Which of 8 crystals of four elements has a minimum direct gap of 9.49 eV, to within 0.10 eV? To answer this, candidates are calculated one after another with DD-RSH-CAM in VASP. The crystal structures used in these calculations had previously been relaxed with HSE06+D3.

The mean atomic mass of each candidate is already known and is listed below.

| candidate | mean atomic mass (u) |
|---|---|
| AlGePS (P3m1) | 41 |
| H4CN2O (Pnma) | 8 |
| H4CSN2 (Pnma) | 10 |
| H2C5S2N2 (P2_1/c) | 14 |
| AlSnPS (P3m1) | 52 |
| AlSiPS (P3m1) | 30 |
| H4SeCN2 (Pnma) | 15 |
| TeH4CN2 (Pnma) | 21 |

Since earlier results for crystals of four elements show a smaller minimum direct gap mostly where the mean atomic mass is higher, the candidates are chosen with this in view. Starting with AlSiPS, one obtains a minimum direct gap of 3.03 eV. Since the result is too low, the search moves to a lower mean atomic mass. The candidate H4CN2O, whose mean atomic mass is 8 u, gives 9.44 eV. Accordingly, this is the crystal sought, and the search is concluded.